Screening of crystals that contain vanadium for density of states near the Fermi level

The search seeks, among 9 crystals that contain vanadium, one with a density of states near the Fermi level of 0.505 states/eV per atom to within 0.020 states/eV per atom, calculating each candidate in turn with PBEsol+SOC in VASP. Structural relaxation preceded the calculations and was done with PBEsol. For each candidate the mean atomic mass is known beforehand:

```
candidate       mean atomic mass (u)
VPt2 (Immm)                   147.03
VAu2 (Immm)                   148.29
CsVSb (P4/nmm)                101.87
V3N (P-6m2)                    41.71
VO2 (rutile)                   27.65
VSe2 (rutile)                  69.63
VS2 (rutile)                   38.35
Ti3VS6 (R-3)                   38.69
VPd3 (I4/mmm)                  92.55
```

For crystals that contain vanadium, earlier results indicate that the density of states near the Fermi level mostly rises with the mean atomic mass: a higher mean atomic mass usually means a higher density of states near the Fermi level. This informs the selection.

The first calculation, of V3N, yields 1.073 states/eV per atom.

To lower the result, VS2, with a lower mean atomic mass of 38.35 u, is calculated next: 0.775 states/eV per atom.

The value is too high. VO2 is calculated next, because its mean atomic mass of 27.65 u is lower. The result is 0.503 states/eV per atom.

This crystal is therefore the one sought, and the search ends.